**Young's modulus among crystals of space group P3m1 that contain carbon**

Calculations with PET-OMat-S in UPET, done one candidate at a time, are used to find which of 14 crystals of space group P3m1 that contain carbon has a Young's modulus of 334.03 GPa within 10.00 GPa. Each candidate's formation energy, taken from earlier calculations, is shown in the following table.

| candidate | formation energy (eV/atom) |
|---|---|
| TiSi4C5 | −0.1782 |
| V4MoAs4C | −0.3028 |
| TaV2SiC2 | −0.5518 |
| Hf4PtSnC4 | −0.2259 |
| NbSi2C3 | 0.0226 |
| Ta2NbCN2 | −0.9200 |
| ZrNb3Mo2C3 | −0.3958 |
| Hf3Nb3CN5 | −1.2981 |
| VInSnC | 0.6769 |
| Ti3Ta3Si2C4 | −0.7644 |
| ZrAl2W3C2 | −0.2077 |
| Hf5Ti3C4 | −0.6210 |
| Ta3VC2 | −0.5704 |
| Ta3NbC2N2 | −0.3967 |

In earlier results for crystals of space group P3m1 that contain carbon, crystals whose formation energy is higher mostly had a lower Young's modulus. The search follows this rule within the family.

The search opens with NbSi2C3, whose Young's modulus comes out as 263.60 GPa.

With the result too low, Hf4PtSnC4 is chosen for its lower formation energy of −0.2259 eV/atom. It returns 81.58 GPa.

Against expectation, the result for Hf4PtSnC4 moves away from the target, so formation energy is not the only influence. With the result too low, Hf3Nb3CN5 is chosen for its lower formation energy of −1.2981 eV/atom. It returns 341.36 GPa.

Here the crystal that was looked for is found, and no further candidates are needed.